## Worked solution: a target transverse speed of sound among crystals that contain aluminium

I search 13 crystals that contain aluminium for a transverse speed of sound of 4.9 km/s, allowing 0.1 km/s. One candidate at a time, I compute the transverse speed of sound with PBE in VASP.

Here is the volume per atom of each candidate as known from earlier calculations.

| candidate | volume per atom (Å³) |
|---|---|
| AlGaIn2P4 (P-42m) | 23.48 |
| Ga3AlN4 (P3m1) | 11.48 |
| Al4RuMo (Cmmm) | 14.76 |
| Zr3Al (Cu3Au type) | 21.02 |
| YAlGaN3 (Cm) | 13.08 |
| Al5GaAsP5 (Pmm2) | 21.28 |
| Al2RhIr (P4/mmm) | 13.62 |
| Al3GaSb2P2 (P-4m2) | 25.09 |
| AlGaIn2Sb4 (Pmm2) | 33.24 |
| Ga3AlN4 (Pm-3m) | 9.44 |
| Al2In2As3P (Pmm2) | 25.57 |
| Al4SbAs2P (P3m1) | 24.38 |
| Ba2NbAlO6 (Fm-3m) | 13.04 |

Earlier results for crystals that contain aluminium show that those with a larger volume per atom mostly have a lower transverse speed of sound. I use this to choose the next candidate. I begin with Al3GaSb2P2 and get a transverse speed of sound of 3.1 km/s. To bring the value up I need a smaller volume per atom, so I calculate Ga3AlN4 (Pm-3m) (9.44 Å³) and find 4.9 km/s. This is the crystal I was looking for, found after two runs.